Which of 12 crystals of space group P3m1 has a minimum optical phonon frequency of 100.33 cm⁻¹, within 5.00 cm⁻¹? The minimum optical phonon frequency is calculated for one candidate at a time, with PBEsol in the unnamed code.

The table lists the bulk modulus of each candidate, taken from earlier calculations.

```
candidate    bulk modulus (GPa)
ZnCd5Te4Se2               45.15
Cd5HgTe4Se2               43.77
Ga2SbAsN2                 89.67
Ta3NbC2                  262.45
AlGaInAs3                 64.58
Cd6SeS5                   59.42
ZrHf2TaN4                293.65
Al6SbAs4P                 69.96
RbGaSbH                   27.15
HfMoN                    239.54
TiNbN                    229.15
AlInCO                   116.37
```

The choice here is guided by earlier results for crystals of space group P3m1: a higher bulk modulus mostly comes with a higher minimum optical phonon frequency.

The search begins with AlInCO. Its minimum optical phonon frequency is 123.21 cm⁻¹. To bring the value down, the search moves to a lower bulk modulus. With 64.58 GPa, AlGaInAs3 is chosen, and it gives 43.59 cm⁻¹. Next comes Ga2SbAsN2, whose bulk modulus of 89.67 GPa is closest to the linear estimate of 101.49 GPa. Its result is 70.62 cm⁻¹. No match was found. The expected bulk modulus lies between 89.67 GPa and 116.37 GPa, based on the results collected and on the rule that steered the search. None of the candidates not yet tried falls inside this interval. The one that came closest was AlInCO, with 123.21 cm⁻¹.